Which of the crystals of three elements has the bulk modulus we want

The goal is to find, among 13 crystals of three elements, one with a bulk modulus of 147 GPa to within 5 GPa. We compute the bulk modulus candidate by candidate, using PBEsol in VASP. We can write down the mean nearest-neighbour distance for each candidate, since earlier calculations already give it:

```
candidate         structure  mean nearest-neighbour distance (Å)
Ti2GaC                 R-3m                               2.2714
ScAgO2                 R-3m                               2.0642
ScAgO3     cubic perovskite                               2.1334
ZnCoTe2               P-3m1                               2.6181
Zn3HgS4                P3m1                               2.3436
Sb2SeO2              I4/mmm                               2.4269
Mg2HfB6                R-3m                               2.0038
LuYO3                   R32                               2.2003
K3AgCl4               Pm-3m                               3.0112
CrAlFe2             Heusler                               2.4232
SrFe2P2              I4/mmm                               2.3739
Al5SbAs4                R3m                               2.4768
ZrNiSi                 Pnma                               2.4593
```

We can lean on earlier results here. For crystals of three elements, a larger mean nearest-neighbour distance mostly comes with a lower bulk modulus.

Our first calculation is for ScAgO3, which comes to 165 GPa.

That is too high, so a crystal with a larger mean nearest-neighbour distance comes next: LuYO3, with a mean nearest-neighbour distance of 2.2003 Å. It gives 154 GPa.

A linear estimate from the last two results suggests a mean nearest-neighbour distance of roughly 2.2429 Å. The nearest remaining candidate is Ti2GaC, with 2.2714 Å, and it gives 148 GPa.

So this is the crystal we were looking for.